This search targets a band gap of 1.06 eV (within 0.04 eV) among 9 crystals of space group P3m1 that contain arsenic. I calculate candidates one by one with r2SCAN in GPAW. The structures used here had been relaxed beforehand with PBE, a different method. I use the known mean atomic mass of the candidates, given below, to guide the search.

```
candidate,mean atomic mass (u)
In3SbAsP,95.4
Al3Sb2As,66.6
B3SbAsP,43.3
Ga3SbAsP,72.8
AlGa2As2P,57.9
In3AsPN,77.4
Al3Ga5As8,64.3
AlIn2As2N,70.1
Al3SbAsP,51.4
```

In earlier results for crystals of space group P3m1 that contain arsenic, candidates with a higher mean atomic mass mostly showed a smaller band gap. I choose the next candidate accordingly.

For the first candidate, AlGa2As2P, the calculation gives 1.24 eV. The value lies above the target, so I select Al3Sb2As, with a higher mean atomic mass of 66.6 u. I find 0.76 eV. A linear estimate from the last two points gives a mean atomic mass of about 61.2 u. I therefore calculate Al3Ga5As8, with 64.3 u the closest remaining, and get 1.05 eV. The value agrees with 1.06 eV within the tolerance, so this crystal is the answer to the search.